**Target band gap for La2TiPbO6 (R-3): search over the pressure**

The aim is to find the pressure at which La2TiPbO6 (R-3) has a band gap of 2.039 eV, to within 0.009 eV. Calculations use WC in FLEUR MaX-R8.1. Structures were taken from an earlier relaxation with PBE. The choice of setting is limited to 0, 1.5, 3 and 4.5 GPa.

First run: 0 GPa, giving 2.162 eV. The starting setting was at the edge of the range, and its value is too high. So the search can only move one way. Next is 3 GPa, with a result of 2.041 eV. This is within the tolerance, so the search ends.